Using optB86b-vdW in VASP 6.6.1, we calculate the band gap of 14 crystals of two elements one by one until one reaches 4.798 eV within 0.200 eV. We take the crystal structures as relaxed with r2SCAN+D3(BJ) and do not relax them again. The table lists the mean atomic mass of each candidate, which is already known.

```
candidate         mean atomic mass (u)
SnF4 (C2/c)                      38.94
NiS2 (P6_3mc)                    40.94
InSe (P6_3mc)                    96.90
SiF4 (C2/c)                      20.82
SnS2 (P6_3mc)                    60.94
AsF5 (P6_3/mmc)                  28.32
PtPb2 (P31m)                    203.16
Se2C (R-3c)                      56.65
HfS2 (CdI2 type)                 80.87
ZrS2 (P6_3mc)                    51.78
PtSb2 (P-3m1)                   146.20
NbTe2 (C2/m)                    116.04
TiS2 (P6_3mc)                    37.33
PtP2 (CdI2 type)                 85.68
```

Earlier work on crystals of two elements shows the band gap mostly falling as the mean atomic mass rises, so candidates with a higher mean atomic mass are expected to have a smaller band gap.

We begin with ZrS2, which gives 0.965 eV.

Too low. The next candidate, SiF4, has a lower mean atomic mass (20.82 u) and yields 8.007 eV.

A linear estimate from the last two results suggests a mean atomic mass of about 34.93 u. Among those left, TiS2 is closest with 37.33 u. Its result is 0.000 eV.

From a linear estimate, the target lies at a mean atomic mass of about 27.44 u. Among the candidates left, AsF5 is closest with 28.32 u, giving 4.903 eV.

With this result the search finds its crystal and stops after four runs.